A mean nearest-neighbour distance of 2.3396 Å, within 0.0005 Å, is targeted for CoNi2RuSi8 (R-3m) by varying the strain along [1-100] under uniaxial stress. All runs were made in MACE with MACE-MPA-0. The available settings are limited to -3, -2, -1 and 0 %.

The first run, at 0 %, gives 2.3495 Å. The value so far is too high. Since stretching a crystal usually moves its atoms apart, the next run uses −2 %, which gives 2.3428 Å. A straight line through the last two runs reaches the target at about −3.0 %. The nearest available setting is −3 %, which gives 2.3395 Å. The result is close enough to the target of 2.3396 Å, and three runs were needed in total.